This section determines the strain along [001] under uniaxial stress for which ZrTiMo2Si4 (Pmm2) has a transverse strain of 0.571 %, with a tolerance of 0.060 %. The calculations were done with GPAW 26.7.0 at the r2SCAN level. Calculations are available only at the following settings: -2, -1, +1 and +2 %.

A first calculation at +2 % yields −0.554 %. So far the value is too low. It is known that a crystal that is stretched in one direction usually shrinks across it. The next setting is therefore −1 %, which gives 0.281 %. The linear estimate is −2.0 %. The next run is therefore at −2 %, and it gives 0.562 %. This is within the tolerance, and the search ends.